Search for a specific minimum direct gap among crystals of space group C222_1

The question is which of 11 crystals of space group C222_1 has a minimum direct gap of 1.815 eV, within 0.200 eV. The minimum direct gap was calculated for one candidate at a time, with HSE06@PBE in GPAW. Before these calculations, the structures were relaxed with a different method, r2SCAN.

The mean atomic mass is already known for all candidates:

```
candidate  mean atomic mass (u)
AlB2Sb3                   68.98
Na2MgSiO4                 20.30
K4ZnP2                    40.53
K4ZnAs2                   53.09
K4ZnBi2                   91.39
Zn2CdTe3                 104.33
Na2ZnSiO4                 25.43
K4ZnSb2                   66.47
SnPbF4                    66.98
SiO2                      20.03
AlIn2Sb3                 103.65
```

For crystals of space group C222_1, previous results indicate that the mean atomic mass and the minimum direct gap tend to move in opposite directions: where the mean atomic mass is higher, the minimum direct gap is mostly smaller. This informs the order of candidates.

1. The first candidate is Na2MgSiO4, with a calculated minimum direct gap of 5.492 eV.
2. That is too high, so the next candidate should have a higher mean atomic mass: AlB2Sb3, at 68.98 u. It gave 0.893 eV.
3. A linear estimate from the last two points places the target near a mean atomic mass of 59.22 u. The closest remaining candidate is K4ZnAs2, at 53.09 u, which yielded 1.481 eV.
4. Draw a straight line through the last two points. It reaches the target at a mean atomic mass of roughly 44.06 u. K4ZnP2, at 40.53 u, is the closest match left. It gives 1.828 eV.

This is the crystal in question, and the search ends after four runs.